**Finding a crystal with a given mean nearest-neighbour distance among crystals of space group P4/mmm**

Here it is shown how one of 12 crystals of space group P4/mmm can be found with a mean nearest-neighbour distance within 0.0300 Å of 2.7492 Å. Each calculation is made with MACE-MPA-0 in MACE and covers a single candidate.

The mean atomic mass of each candidate is already known and is listed in the following table.

```
candidate    mean atomic mass (u)
MnFe3                          56
SrCa2BiP                       82
La2TiAlS6                      55
Ba3CaP2O                       76
TaMo                          138
Ba2SrBiP                      120
Mg2HfSnO6                      44
Ba4Ti5PbO15                    49
NaLaPb2O6                      67
TiAl2PbO6                      41
Mg3Mn2Ni                       40
Ca2LiGaO4                      28
```

The choice of candidates can be guided by earlier results for crystals of space group P4/mmm. In those, the mean nearest-neighbour distance was mostly larger when the mean atomic mass was higher.

The first candidate is Ca2LiGaO4, for which a mean nearest-neighbour distance of 2.0645 Å is obtained. A higher mean atomic mass should bring the value up, so Ba3CaP2O is chosen, with 76 u. Its result is 2.7223 Å. The target, 2.7492 Å, is met within the tolerance, so the search ends with this crystal after two runs.